Which of 10 crystals of space group P-4m2 that contain phosphorus has a formation energy of -0.11 eV/atom, within 0.02 eV/atom? We calculate the formation energy for one candidate at a time with PBEsol in VASP. The mean atomic mass is already known for each candidate:

| candidate | mean atomic mass (u) |
|---|---|
| In6AsP5 | 76.56 |
| Al6AsP5 | 32.64 |
| Ga6AsP5 | 54.01 |
| Al2AsP | 39.96 |
| CdPbP2 | 95.39 |
| AlInSbP | 73.63 |
| Al3CuP2Te2 | 57.70 |
| In6SbAs2P3 | 87.79 |
| In4Sb3P | 106.94 |
| RbSrInP2 | 69.97 |

In earlier results for crystals of space group P-4m2 that contain phosphorus, the mean atomic mass and the formation energy mostly rise together. A higher mean atomic mass points to a higher formation energy. This guides the search.

We start with Al6AsP5. It gives -0.55 eV/atom. This falls short. The next candidate, In6AsP5, has a higher mean atomic mass of 76.56 u. Its result is -0.20 eV/atom. A straight line through the last two results points to a mean atomic mass of about 87.85 u. So In6SbAs2P3, with 87.79 u, is next. This gives -0.15 eV/atom. By a straight line through the last two points, the target lies at a mean atomic mass near 96.77 u. We pick CdPbP2, with 95.39 u. It gives 0.13 eV/atom. After four runs, the search stopped without a hit. The expected range for the mean atomic mass is 87.79 u to 95.39 u. This follows from the results and the rule used to pick candidates. No untried candidate is inside this range. The best result was -0.15 eV/atom, for In6SbAs2P3.